## Finding the biaxial strain in the (0001) plane that gives Ga2InN3 (P3m1) the band gap we want

Which biaxial strain in the (0001) plane gives Ga2InN3 (P3m1) a band gap of 0.516 eV, to within 0.005 eV? We find out by calculating with PBE+D3(BJ) in CP2K. We take the crystal structures as relaxed beforehand with PBEsol, and compute everything here on top of them. The settings we can actually compute are -2, -1, 0, +1 and +2 %, and that is the full list.

Our first try is at 0 %, and it comes out at 0.540 eV.

That is too high, and one run doesn't tell us which way to go, so we try -1 % next, which gives 0.514 eV.

That is within the tolerance, so we stop here after two runs.